Problem: find the biaxial strain in the (0001) plane at which the volume per atom of GaInO3 (P6_3/mmc) reaches 11.31 Å³ within 0.03 Å³. The volume per atom is calculated with PET-OMAD-S in UPET. The set of permitted settings is restricted to -2, -1, 0, +1 and +2 %.

A first calculation at −1 % returns 11.45 Å³. Present result: too high. Relevant relation: stretching a crystal usually gives it more volume. Next setting: −2 %. Result at −2 %: 11.32 Å³. The tolerance is met, and no further runs are needed. The search took two runs.